# Finding the pressure that gives NaInSe2 (R-3m) its target lattice parameter c

The question for NaInSe2 (R-3m) is at which pressure its lattice parameter c reaches 20.8079 Å, within 0.0500 Å. We answer it with PBEsol calculations in Quantum ESPRESSO 7.5. The choice is restricted to the settings we can actually run, which are 0, 1, 2 and 4 GPa.

Our first run is at 0 GPa. It comes out at 20.9151 Å.

So far the result is too high. We know that pressure usually shortens the lattice parameters, so that points to 1 GPa as the next setting. It gives 20.6825 Å. Bottom line: no available setting meets the tolerance. The results for neighbours 0 GPa and 1 GPa sit on either side of 20.8079 Å. The nearer one is 0 GPa, at 20.9151 Å, and a straight-line fit between the two reaches the target at about 0.5 GPa.